Target: a band gap of 1.59 eV (within 0.10 eV) among 15 crystals that contain aluminium. Candidates are calculated one at a time with HSE06 using PySCF. The crystal structures were relaxed beforehand with PBE.

Known values of mean atomic mass for all candidates:

\begin{tabular}{lr}
\hline
candidate & mean atomic mass (u) \\
\hline
InAlN2 (P3m1) & 42.45 \\
AlCl3 (R-3c) & 33.33 \\
Al4Sb3As (Amm2) & 68.52 \\
AlGa3Sb4 (P-43m) & 90.40 \\
ScAl2InN4 (P3m1) & 33.72 \\
AlGaIn2N4 (Pm) & 47.80 \\
Al3InN4 (P-43m) & 31.47 \\
AlIn3P4 (Pmm2) & 61.92 \\
Al2GaSb2As (P3m1) & 73.69 \\
Al2SeS (Pmn2\_1) & 41.25 \\
AlSb (zinc blende) & 74.37 \\
AlIn3P4 (P-43m) & 61.92 \\
Al4As3P (Amm2) & 45.46 \\
AlGaInN3 (P3m1) & 42.26 \\
AlIn2As3 (P3m1) & 80.23 \\
\hline
\end{tabular}

In earlier results for crystals that contain aluminium, those whose mean atomic mass is higher mostly have a smaller band gap. The selection follows this rule, restricted to crystals that contain aluminium. A first calculation for Al4As3P yields 2.06 eV. Too high: the search moves to a higher mean atomic mass, choosing AlGaIn2N4 (47.80 u). The result is 1.65 eV. The value lies within the tolerance, so this crystal is the answer to the search.